The question is: what biaxial strain in the (100) plane brings the volume per atom of Mg2PN3 (Cmc2_1) to 10.624 Å³, to within 0.030 Å³? The calculations use PBEsol in VASP. For this question, the set of allowed settings is fixed: -2.4, -1.2, 0, +1.2 and +2.4 %.

Run 1 is at 0 % and gives 10.806 Å³. The next run uses -2.4 % and gives 10.485 Å³. This choice follows from two facts: the value so far is too high, and stretching a crystal usually gives it more volume. A linear estimate from the last two runs puts the target near -1.4 %. We use the closest available setting, -1.2 %. It gives 10.642 Å³. No further runs are needed, because this value is within the tolerance. In total, the search took three runs.

For reference, the runs described so far are given below in the order of calculation.

| strain (%) | volume per atom (Å³) |
|---|---|
| 0 | 10.806 |
| -2.4 | 10.485 |
| -1.2 | 10.642 |